Task: find the strain along the line at right angles to a shortest lattice vector under uniaxial stress at which the band gap of In4TeSeS2 (single layer) reaches 1.741 eV, within 0.010 eV. Calculations with r2SCAN in VASP answer this. Only the following settings are available for runs: -2, -1, 0, +1 and +2 %.

At 0 %, the result is 1.808 eV. The result exceeds the target. A second run at +2 %, to find the direction, gives 1.679 eV.

A linear estimate from the last two runs puts the target at about +1.0 %. The run at +1 %, the closest setting, gives 1.745 eV. The search ends at +1 %: 1.745 eV meets 1.741 eV, after three runs.